The aim was to find which of 15 crystals of space group P-4m2 that contain oxygen has a formation energy of -2.7122 eV/atom to within 0.0700 eV/atom. Candidates were calculated one after another with VASP at the r2SCAN level.

For each candidate, the volume per atom obtained in earlier calculations is summarized in the table below.

```
candidate       volume per atom (Å³)
Hf3GeO8                        10.74
HfTi2VO8                       11.84
MgCd3O4                        15.19
LaTaO4                         12.54
Cs2K3NaTeO2                    35.72
BaLiCuO2                       16.18
Ba3Ca3AlBiO2                   27.62
ZrGeO4                         10.67
Si3GeO8                        17.80
HfTiO4                         10.37
Ba3SrCa2Mo2O12                 14.65
HfSnO4                         11.17
ZrSiO4                         10.30
YTaO4                          11.43
ScTaO4                         10.57
```

Candidates were selected with the help of earlier results for crystals of space group P-4m2 that contain oxygen, which show that a larger volume per atom mostly coincides with a higher formation energy.

The calculation for Ba3SrCa2Mo2O12, chosen as the first candidate, yielded -2.9684 eV/atom. A crystal with a larger volume per atom was required, since the result was too low. For Si3GeO8, with 17.80 Å³, the calculation yielded -2.6831 eV/atom. This crystal matches the target of -2.7122 eV/atom within the tolerance and was accordingly taken as the result of the search.